The question addressed here is which of 11 crystals that contain molybdenum has a density of states near the Fermi level of 0.37 states/eV per atom, within 0.02 states/eV per atom. The density of states near the Fermi level is calculated with SCAN in VASP, one candidate at a time. The calculations were performed on structures relaxed beforehand with rev-vdW-DF2.

The mean atomic mass of each candidate is already known and is listed below.

```
candidate   structure  mean atomic mass (u)
TiMoTe4          P2/m                   109
MoSnS4           C2/m                    57
TiMoSe2S2       P-6m2                    61
VMoSe2S2        P-6m2                    61
MoSnS4           P3m1                    57
TaMoSe2S2       P-6m2                    83
ZrMoTe4         P-6m2                   116
TaMoTe2Se2      P-6m2                   115
ReMoTe4         P-6m2                   132
ReMoSe4            Cm                   100
ReMoS4          P-6m2                    68
```

In earlier results for crystals that contain molybdenum, the mean atomic mass and the density of states near the Fermi level mostly rise together: a higher mean atomic mass goes with a higher density of states near the Fermi level. This is used to select candidates.

1. The search begins with TiMoSe2S2, which gives 0.42 states/eV per atom.
2. This is too high, so a crystal with a lower mean atomic mass is taken next: MoSnS4 (C2/m), whose mean atomic mass is 57 u. It gives 0.38 states/eV per atom.

The result matches the target of 0.37 states/eV per atom, so this is the crystal that was looked for.